To find the pressure at which Ba2TiSnO6 (P4/mmm) attains a lattice parameter c of 7.9829 Å, within 0.0040 Å, we performed a series of PET-MAD-S 1.6+D3(BJ) calculations with UPET. Since runs are possible only at 0, 2, 4 and 6 GPa, the answer is restricted to these values.

At 2 GPa, the initial run gives 8.0419 Å. It is known that pressure usually shortens the lattice parameters. As the current result was too high, this pointed to 4 GPa as the next setting, and the run there gave 8.0126 Å. A straight line through the last two results reaches the target at about 6.0 GPa. The nearest available setting is 6 GPa, which gives 7.9848 Å. The result is thus within the tolerance, and the search concluded after three runs in total.